For Bi2S3 (single layer), we look for the strain along a shortest lattice vector under uniaxial stress that gives a band gap of 0.655 eV within 0.020 eV. Each run is a calculation with PBEsol in FLEUR. Before the present calculations, all structures were relaxed with PBE. Calculations can be carried out only at the following settings: 0, +1.5, +3 and +6 %.

We begin at +1.5 % and obtain 0.948 eV.

This is too high. Since a single run does not show in which direction to proceed, a second run is made at +3 %. It gives 0.844 eV.

According to a straight line through the last two points, the target lies at roughly +5.7 %. At +6 %, the nearest available setting, the value is 0.665 eV.

The target of 0.655 eV is reached at +6 %, with 0.665 eV, after three runs in total.